# Pressure needed for a given elastic constant C12 in ZnCO3 (R-3c)

This entry records a search for the pressure at which ZnCO3 (R-3c) attains an elastic constant C12 of 127.67 GPa to within 2.00 GPa, using PBEsol in VASP 6.6.1. Calculations for this entry are available only at 0, 2.5, 5 and 10 GPa.

The opening run is made at 10 GPa and comes out at 157.25 GPa.

Too high at the extreme setting, so the next run moves inward. At 2.5 GPa the result is 126.39 GPa. With this the result falls inside the tolerance, so no further runs are needed.